# Density of crystals that contain tin: screening for a target value

Task: among 17 crystals that contain tin, find one with a density of 3.990 g/cm³ ± 0.200 g/cm³. Candidates are calculated one by one with PW91 in VASP. Already available for all candidates is the mean atomic mass:

<table>
<tr><th>candidate</th><th>structure</th><th>mean atomic mass (u)</th></tr>
<tr><td>Si7Ge8Sn</td><td>P-4m2</td><td>56.0</td></tr>
<tr><td>FeCu5Sn6</td><td>R-3</td><td>90.5</td></tr>
<tr><td>In7Ag4Sn</td><td>P-43m</td><td>112.8</td></tr>
<tr><td>Si2Sn</td><td>I4/mmm</td><td>58.3</td></tr>
<tr><td>Ti3Sn</td><td>Fm-3m</td><td>65.6</td></tr>
<tr><td>Si2SnO6</td><td>C2</td><td>30.1</td></tr>
<tr><td>ZrPdSn</td><td>half-Heusler</td><td>105.5</td></tr>
<tr><td>SiGe6Sn5</td><td>P31m</td><td>88.1</td></tr>
<tr><td>YSn3</td><td>Fm-3m</td><td>111.3</td></tr>
<tr><td>AgSn2</td><td>fluorite</td><td>115.1</td></tr>
<tr><td>AuSn2</td><td>fluorite</td><td>144.8</td></tr>
<tr><td>BaSnO3</td><td>cubic perovskite</td><td>60.8</td></tr>
<tr><td>ZrNiSn</td><td>half-Heusler</td><td>89.5</td></tr>
<tr><td>SiGeSn2</td><td>P-4m2</td><td>84.5</td></tr>
<tr><td>TiSnPbC</td><td>P3m1</td><td>96.4</td></tr>
<tr><td>GeSn5N8</td><td>F-43m</td><td>55.6</td></tr>
<tr><td>GeSn</td><td>Pmma</td><td>95.7</td></tr>
</table>

Earlier results for crystals that contain tin show that those with a higher mean atomic mass mostly have a higher density. This trend, which holds for crystals that contain tin, was used to guide the choice.

1. SiGeSn2 is calculated first: 4.820 g/cm³.
2. To bring the value down, Ti3Sn is calculated (mean atomic mass 65.6 u, lower): 6.056 g/cm³.
3. Contrary to expectation, Ti3Sn lies further from the target. So the mean atomic mass alone does not decide the outcome, and the search goes on. To bring the value down, Si2SnO6 is calculated (mean atomic mass 30.1 u, lower): 3.357 g/cm³.
4. The value falls short of the target. A higher mean atomic mass is chosen, that of Si7Ge8Sn (56.0 u), giving 4.045 g/cm³.

This result meets the target of 3.990 g/cm³, so the crystal sought has been found, after four runs.